The task: find the strain along [001] under uniaxial stress at which WMo2 (Fmmm) has a volume per atom of 15.77 Å³, give or take 0.02 Å³. Calculations with EAM, run in LAMMPS, will answer it. In this tutorial, the only settings we can run are 0, +1.5, +3 and +4.5 %.

At +1.5 %, the first run comes out at 15.86 Å³. So far the value is too high. Since stretching a crystal usually gives it more volume, the next setting should lie on the side this points to, so we try 0 %. It gives 15.76 Å³. We are now within the tolerance, which ends the search after two runs.